Calculations with TM in VASP are made, candidate by candidate, to find which of 10 crystals that contain barium reaches a formation energy of -3.086 eV/atom within 0.100 eV/atom.

Values of volume per atom from earlier calculations are available for all candidates. They are given below.

| candidate | structure | volume per atom (Å³) |
|---|---|---|
| BaTiSe3 | cubic perovskite | 25.36 |
| Ba2ScHfO6 | Fm-3m | 14.60 |
| BaTiGaIr | F-43m | 18.97 |
| BaTiS3 | cubic perovskite | 22.03 |
| BaZnSi | P6_3/mmc | 26.01 |
| BaTiO3 | cubic perovskite | 12.80 |
| Ba2ScSnO6 | Fm-3m | 14.49 |
| BaReF6 | R-3m | 14.65 |
| Ba2ScZrO6 | Fm-3m | 14.81 |
| Ba2ScTiO6 | Fm-3m | 13.69 |

The choice is guided by earlier results for crystals that contain barium, in which a larger volume per atom mostly came with a higher formation energy. Calculation of the first candidate, Ba2ScSnO6, yields -2.724 eV/atom. As the last value lies above the target, BaTiO3, with a smaller volume per atom of 12.80 Å³, follows. It yields -3.282 eV/atom. The last two results, joined by a straight line, point to a volume per atom of about 13.39 Å³. The candidate Ba2ScTiO6, with 13.69 Å³, lies closest and gives -3.144 eV/atom. The crystal sought is thereby found, and no further candidates are examined.